**Selecting among crystals that contain silicon by minimum direct gap**

Among 10 crystals that contain silicon, the one with a minimum direct gap of 7.7 eV, within 0.2 eV, was sought by calculating one candidate after another with PBE0@PBE in GPAW 26.7.0. Before these calculations, all structures were relaxed with PBEsol. Each candidate's mean atomic mass, available before the search, appears in the table below.

<table>
<tr><th>candidate</th><th>mean atomic mass (u)</th></tr>
<tr><td>Si2PbC3 (I-4m2)</td><td>49.90</td></tr>
<tr><td>HfSi3O8 (P2/m)</td><td>32.56</td></tr>
<tr><td>Zr2SiGeO8 (I-4)</td><td>34.26</td></tr>
<tr><td>Si2CSO (Cc)</td><td>23.25</td></tr>
<tr><td>SiGe (C2/m)</td><td>50.36</td></tr>
<tr><td>SnSiO4 (P2_1/c)</td><td>35.13</td></tr>
<tr><td>Si5CN8 (I-4)</td><td>18.89</td></tr>
<tr><td>Na4SiCS6 (C2)</td><td>27.03</td></tr>
<tr><td>SrGaSiH (P3m1)</td><td>46.61</td></tr>
<tr><td>SiCO4 (C222_1)</td><td>17.35</td></tr>
</table>

Among crystals that contain silicon, a higher mean atomic mass has mostly gone along with a smaller minimum direct gap in earlier results, which served as a guide in this search. Si2CSO is taken first, and its minimum direct gap comes to 4.6 eV. Being too low, the result leads to SiCO4, a candidate with a lower mean atomic mass of 17.35 u. Its calculation gives 9.3 eV. A linear estimate from the two latest results places the target near a mean atomic mass of 19.36 u, so Si5CN8, whose mean atomic mass of 18.89 u is the closest among those remaining, is next. It gives 4.7 eV. No untried candidate lies in the range where the search now points. The results so far, read together with the guiding rule, indicate a mean atomic mass between 17.35 u and 18.89 u for the wanted crystal, and every candidate not yet computed lies outside it. The search therefore concludes here, with SiCO4 at 9.3 eV as the closest result.